**Selecting among crystals that contain tin by Fermi velocity**

Which of 10 crystals that contain tin reaches a Fermi velocity of 11.5 ×10⁵ m/s, within 0.3 ×10⁵ m/s? Candidates are calculated one after another with PBE+D3(BJ) in CP2K.

Earlier calculations provide the following mean nearest-neighbour distances for the candidates.

```
candidate     structure  mean nearest-neighbour distance (Å)
CdSnS2           P4/mmm                               2.8068
GeSnSeC             R3m                               2.2517
CuSnO2               Pm                               2.0900
SnP             WC type                               2.8076
Al3Sn            I4/mmm                               2.9810
AuSn          NiAs type                               2.8394
InSn          NiAs type                               3.0878
LiMgSn     half-Heusler                               2.7603
ZnSnN2            P-6m2                               2.0052
SnC           rock salt                               2.4134
```

Among crystals that contain tin, a larger mean nearest-neighbour distance has mostly gone with a higher Fermi velocity in earlier results. The search uses this to choose candidates.

The search starts with CuSnO2: Fermi velocity is 3.9 ×10⁵ m/s.

To raise the value, Al3Sn (mean nearest-neighbour distance 2.9810 Å, so larger) is tried: 13.5 ×10⁵ m/s.

A straight-line estimate gives a mean nearest-neighbour distance of about 2.7954 Å. Of the remaining candidates, CdSnS2 at 2.8068 Å is nearest. Result: 7.0 ×10⁵ m/s.

The last two results, joined by a straight line, point to a mean nearest-neighbour distance of about 2.9274 Å. Next is AuSn (2.8394 Å): 11.4 ×10⁵ m/s.

The target is met within the tolerance, and this crystal ends the search.